# Search for a target formation energy among crystals that contain aluminium

Question: which of the 11 crystals that contain aluminium has a formation energy of -1.713 eV/atom, within 0.080 eV/atom? I calculate the formation energy with MACE-MPA-0 in MACE, one candidate at a time. Table of volume per atom for the candidates, taken from earlier calculations:

| candidate | structure | volume per atom (Å³) |
|---|---|---|
| Al6Sb3AsP2 | P31m | 25.38 |
| GaAlSb2 | F-43m | 29.86 |
| La2Al4Ni3Ag3 | Amm2 | 18.31 |
| AlIn2As2P | Imm2 | 26.19 |
| AlGa2InP4 | P-4m2 | 22.23 |
| Sc2AlN3 | C2/m | 10.56 |
| YAlGa2P4 | Pm | 23.09 |
| Al2In4B2Sb3As5 | Amm2 | 25.79 |
| Ti2AlBiO6 | P4/mmm | 12.37 |
| AlPd8 | I4/mmm | 15.20 |
| Al3InO6 | C2/m | 11.07 |

In earlier results for crystals that contain aluminium, volumes per atom and formation energies mostly rise together, a larger volume per atom with a higher formation energy. That guides which candidate I try. For Al2In4B2Sb3As5, the first candidate, the formation energy is -0.005 eV/atom. Too high. I switch to a smaller volume per atom, choosing Ti2AlBiO6 at 12.37 Å³: -2.139 eV/atom. The linear estimate from the last two results is a volume per atom of roughly 15.05 Å³. The closest remaining candidate is AlPd8, at 15.20 Å³. Result: -0.302 eV/atom. No match found. I made three runs in total. The data so far and the search rule suggest the crystal should have a volume per atom from 12.37 Å³ to 15.20 Å³, but every candidate left untried falls outside that range. The closest was Ti2AlBiO6 (-2.139 eV/atom).